### Finding the biaxial strain in the (010) plane that gives Co2MoB4 (Immm) a chosen in-plane stress

The question is which biaxial strain in the (010) plane gives Co2MoB4 (Immm) an in-plane stress of -9.721 GPa, with a tolerance of 2.000 GPa. Runs with vdW-DF-cx in SIESTA 5.4.2 settle it. We can run the calculation only at -3, -1.5, +1.5 and +3 %.

We begin at +3 % and obtain 16.729 GPa. The value so far is too high. Since more stretching needs more tensile stress, the next run moves to +1.5 %, which gives 8.805 GPa. The last two runs, joined by a straight line, point to roughly -2.0 %. We choose -1.5 %, the nearest available setting, and find -10.184 GPa. The result is close enough to the target of -9.721 GPa, so no further run is needed.